Runs with r2SCAN in VASP are used to find a crystal with a minimum direct gap of 1.379 eV, within 0.100 eV. There are 10 crystals of space group Cm to choose from, and they are calculated one at a time. The structures used here come from an earlier relaxation with PBEsol.

The table below lists the known mean atomic mass of each candidate.

```
candidate    mean atomic mass (u)
Na2BrClO6                   25.73
Mg2ZnHg2Te5                115.32
YAl3In2N6                   40.29
Cs2BrClO6                   47.72
Rb2BrClO6                   38.23
Y3ScSi6N8O6                 28.68
Si3Ge3SnC                   54.11
K2BrClO6                    28.95
Ta3NbO10                    56.84
Al3InCd2O8                  39.18
```

Within crystals of space group Cm, the minimum direct gap is mostly smaller where the mean atomic mass is higher. This rule from earlier results directs the search. The first candidate is Na2BrClO6. Its minimum direct gap comes out as 4.219 eV. The value is above the target. The next candidate should have a higher mean atomic mass. Ta3NbO10 has 56.84 u, and it gives 2.352 eV. This result is too high. A crystal with a higher mean atomic mass is therefore next. This is Mg2ZnHg2Te5, with a mean atomic mass of 115.32 u. It gives 1.163 eV. The search ends without a match. The results so far place the wanted mean atomic mass between 56.84 u and 115.32 u. None of the untried candidates has a mean atomic mass in that range. The closest result is that of Mg2ZnHg2Te5, at 1.163 eV. The search used three runs in total.